This section looks for the biaxial strain in the (0001) plane that brings the effective hole mass of Sc2GaInO6 (P-3m1) to 0.735 mₑ within 0.006 mₑ. Each run is a PW91 calculation in SIESTA. We did not relax the structures with the same method. They had already been relaxed with PBEsol. Calculations are limited to this set: -1.6, -0.8, 0, +0.8 and +1.6 %.

We start at −1.6 % and get 0.767 mₑ. The first run, at the outermost setting, gave a value that is too high. With that, the search can only move in one direction. Next comes 0 %, with a result of 0.697 mₑ. A linear estimate from the last two runs points to about −0.87 %. We take −0.8 %, the closest available setting, and get 0.731 mₑ. That is close enough to 0.735 mₑ, and the search ends after three runs.